Finding the biaxial strain in the (0001) plane at which Sc3In2N5 (R-3m) has the wanted mean nearest-neighbour distance

Using PBEsol in VASP, we search for the biaxial strain in the (0001) plane that brings the mean nearest-neighbour distance of Sc3In2N5 (R-3m) to 2.29 Å, accepting any result within 0.01 Å. The available settings are -3, -1.5, 0, +1.5 and +3 %, and any answer must come from this list.

At 0 %, the starting point, the result is 2.26 Å. Our current value was too low. Physics helps here: stretching a crystal usually moves its atoms apart. That fixes the side of the next setting, +1.5 %, and the run there gave 2.27 Å. Drawing a straight line through the last two results puts the target at roughly +4.5 %. The next run was therefore at +3 %, the nearest available setting, and gives 2.29 Å. The value is within the tolerance, and we stopped the search at this point, after three runs in total.